Among 10 crystals that contain carbon, a formation energy of 0.587 eV/atom (tolerance 0.050 eV/atom) is sought. Each candidate is calculated in turn with PBEsol using the unnamed code.

Candidates and their volume per atom, from prior calculations:

| candidate | volume per atom (Å³) |
|---|---|
| Ti3Mo3C2N4 (P-3m1) | 9.95 |
| HfV3C4 (Pm-3m) | 9.66 |
| ZrSi5C6 (P3m1) | 11.21 |
| Si4Ge3Sn2Pb2C5 (Pm) | 17.54 |
| Ge3SnPb3C (Amm2) | 27.14 |
| TaSi8SnC10 (R3m) | 11.23 |
| ZrAl2W3C2 (P3m1) | 13.86 |
| ScTaC2 (Imma) | 11.36 |
| TiVCN (P4mm) | 9.08 |
| Ta2SiC (Pmc2_1) | 13.66 |

In earlier results for crystals that contain carbon, the formation energy is mostly higher when the volume per atom is larger. This is used to choose the next candidate.

Run 1 is ZrSi5C6. Its formation energy is −0.138 eV/atom. Too low. The next choice is Si4Ge3Sn2Pb2C5, whose volume per atom is larger at 17.54 Å³. It yields 0.585 eV/atom. This crystal meets the criterion, so no further candidates are checked.